Sought is a crystal among 9 crystals of four elements whose band gap is 1.358 eV (within 0.030 eV). Candidates are calculated one after the other with PBEsol+D3(BJ), using GPAW. Prior to these calculations, the structures were relaxed with PBE+D3(BJ). The mean atomic mass is already known for each candidate and is listed below.

| candidate | structure | mean atomic mass (u) |
|---|---|---|
| Ga3In3Se4S2 | Cm | 77.8 |
| CdSnSbP | R3m | 96.0 |
| ZnAg2SiSe4 | P-3m1 | 78.1 |
| AuBiPF | P3m1 | 114.0 |
| Al2InBN4 | Amm2 | 29.5 |
| Sn4TeSe5S2 | Pm | 88.5 |
| AlGa4In3Se8 | P3m1 | 80.1 |
| Ga6In2Se5S3 | P3m1 | 71.2 |
| Na4SrSe2F2 | P4/mmm | 41.7 |

Earlier results for crystals of four elements show that those with a higher mean atomic mass mostly have a smaller band gap. This was used to guide the choice of candidates.

First, Ga3In3Se4S2 is tried, giving 0.459 eV. Too low a value is found, so the search moves to a lower mean atomic mass. For Na4SrSe2F2, with 41.7 u, 1.340 eV is obtained. Since the result lies within the tolerance of the target, the search among the crystals is ended here, after two runs.